Goal: find the shear strain between [110] and [001] at which LaSi2 (I4_1/amd) has a mean nearest-neighbour distance of 2.6330 Å (±0.0005 Å). All runs used MACE-MPA-0 in MACE. Runs are only available at 0, +2.25, +4.5 and +6.75 %.

The first run, at 0 %, gives 2.6393 Å. The value from the first run, at the edge of the available settings, is too high. That leaves one direction only, and +2.25 % gives 2.6358 Å.

A straight line through the last two runs reaches the target at about +4.1 %. The nearest available setting is +4.5 %, which gives 2.6330 Å. That is within the tolerance, so the search stops here.